Among 13 films with (010) faces, we look for a work function of 4.440 eV within 0.040 eV, calculating one candidate after another with PBE in VASP. Below is the mean nearest-neighbour distance of each candidate, as obtained in earlier calculations.

```
candidate,crystal structure,film,mean nearest-neighbour distance (Å)
TaNi2Pd2Si2Ge(010),–,"12 Å, Ta at the surface",2.40
CdAg2(010),Immm,8.3 Å,2.94
VMo4(010),Fmmm,4.4 Å,2.52
NiPtGe2(010),P2_1/m,5.5 Å,2.39
CoWP(010),Pnma,5.6 Å,2.28
Ag2PdO2(010),Immm,9.1 Å,2.15
CoCuSi2(010),Pmn2_1,15.6 Å,2.31
Ni2PtIrSi4(010),–,"12 Å, Pt at the surface",2.34
WSiGe(010),Cmcm,16.1 Å,2.62
MnNiP(010),Pnma,6.9 Å,2.26
MgZn2CdO4(010),Amm2,4.0 Å,1.97
PdPtSi2(010),P2_1/m,3.6 Å,2.43
FeCo(010),Cmmm,8.1 Å,2.41
```

For films with (010) faces, earlier results link a larger mean nearest-neighbour distance to a smaller work function in most cases. Candidates are picked with this in mind.

We begin with Ni2PtIrSi4(010), which gives 4.626 eV.

This is too high, so the next candidate has a larger mean nearest-neighbour distance: PdPtSi2(010), with 2.43 Å. It gives 4.964 eV.

Contrary to the rule of thumb, the result for PdPtSi2(010) is further from the target. So the mean nearest-neighbour distance does not fully determine the outcome. The search goes on. Since the value is above the target, we turn to WSiGe(010), with a larger mean nearest-neighbour distance of 2.62 Å. It returns 4.303 eV.

Linear estimate from the last two results: a mean nearest-neighbour distance of about 2.58 Å. The nearest remaining candidate, VMo4(010) at 2.52 Å, gives 4.450 eV.

That meets the target of 4.440 eV within the tolerance. The search ends here, after four runs.